Among 14 films that contain yttrium, we search for one with a surface energy of 1.33 J/m² within 0.04 J/m², calculating each candidate separately with MACE-MPA-0 in MACE.

Here are the candidates together with their mean nearest-neighbour distance, taken from earlier calculations.

| candidate | crystal structure | film | mean nearest-neighbour distance (Å) |
|---|---|---|---|
| YCu(110) | CsCl type | 14.8 Å | 2.89 |
| YSc2In2N5(100) | C2/m | 4.7 Å | 2.14 |
| CaYAgGe(100) | C2/m | 5.5 Å | 2.88 |
| YAl3N4(11-20) | P3m1 | 4.9 Å | 1.90 |
| LaYO3(11-20) | P3m1 | 7.6 Å | 2.24 |
| YAlO3(100) | Pnma | 8.0 Å | 1.95 |
| LaYSb2(11-20) | R-3m | 4.5 Å | 2.99 |
| NaYO2(11-20) | R-3m | 5.1 Å | 2.26 |
| LuYInNi2(010) | Amm2 | 7.7 Å | 2.59 |
| Y2TeO6(10-11) | R-3 | 4.9 Å | 1.98 |
| LaY3P4(100) | I4/mmm | 8.7 Å | 2.81 |
| Y2Si3N4O3(100) | P-42_1m | 3.8 Å | 1.79 |
| Y2ZrCdO6(001) | P2_1/c | 11.5 Å | 2.13 |
| YInN2(110) | P4/mmm | 4.8 Å | 2.29 |

Among films that contain yttrium, earlier results show that the surface energy is mostly lower where the mean nearest-neighbour distance is larger. This rule guides the search.

The first candidate is Y2ZrCdO6(001), whose surface energy comes out as 1.12 J/m². Too low, then. Next is YAlO3(100), whose mean nearest-neighbour distance of 1.95 Å is smaller, and it yields 1.31 J/m². Since this crystal meets the target, the search is complete after two runs.